**Ga3AsP2 (Cmc2_1) and the share of Ga replaced by In needed for a target formation energy**

To find where the formation energy of Ga3AsP2 (Cmc2_1) comes to -0.2165 eV/atom, within 0.0080 eV/atom, we vary the share of Ga replaced by In and calculate each setting with PBEsol in Quantum ESPRESSO. We can compute the crystal only at 0, 16.7, 66.7, 83.3 and 100 %.

At 0 %, the calculation returns -0.3648 eV/atom. No setting lies past the first one, and that first run gives a value that is too low. The search therefore turns to the remaining side and tries 16.7 %, which produces -0.3298 eV/atom. A linear estimate from the last two results points to about 71 %. We run the closest setting, 66.7 %, and get -0.2492 eV/atom. A straight line through the last two runs reaches the target at about 87 %. The nearest available setting is 83.3 %, and it gives -0.2203 eV/atom. That is within the tolerance, so the search stops here.